Which pressure brings the change in volume per atom of Sn (I4_1/amd) to -10.48 %? We accept results within 0.40 %. Each run is done with the unnamed plane-wave code at the r2SCAN level. Runs are only possible at 2, 4, 6 and 8 GPa.

We start at 4 GPa. The result is -6.09 %. The result lies above the target. A second run at 2 GPa should show the direction. It gives -3.32 %. The last two runs suggest, by a straight line, a setting of about 7.2 GPa. The closest we can use is 8 GPa. It gives -10.57 %. This meets the target. At 8 GPa, the value is -10.57 %, after three runs in total.